We search 11 crystals that contain indium for a mean nearest-neighbour distance of 2.46 Å within 0.03 Å, running r2SCAN+D3(BJ) in VASP for one candidate after another.

The mean atomic mass is available for each candidate beforehand:

\begin{tabular}{lr}
\hline
candidate & mean atomic mass (u) \\
\hline
InGeP (P6\_3/mmc) & 73 \\
In4Se3S (P-6m2) & 91 \\
ScInS3 (P3m1) & 51 \\
ZnIn2S4 (R3m) & 60 \\
Ga7InTe3Se5 (P3m1) & 86 \\
In2Te5 (Cmc2\_1) & 124 \\
InAlSb2 (P3m1) & 96 \\
In2CdSnO6 (P-3m1) & 56 \\
AlGaInSb3 (P3m1) & 96 \\
InB7N8 (Imm2) & 19 \\
In4Bi2Te8Se (Cm) & 132 \\
\hline
\end{tabular}

For crystals that contain indium, earlier results link a higher mean atomic mass to a larger mean nearest-neighbour distance in most cases. This trend guides which candidate is tried next. The search begins with InB7N8, whose mean nearest-neighbour distance is 1.50 Å. Since the value is too low, we choose InAlSb2, whose mean atomic mass is higher at 96 u. The result is 2.71 Å. A straight line through the two latest results suggests a mean atomic mass of about 80 u. The next run is for Ga7InTe3Se5, at 86 u, and gives 2.51 Å. Above the target, so the search turns to a lower mean atomic mass. ZnIn2S4, at 60 u, yields 2.44 Å. It is the crystal that was looked for, found after four runs.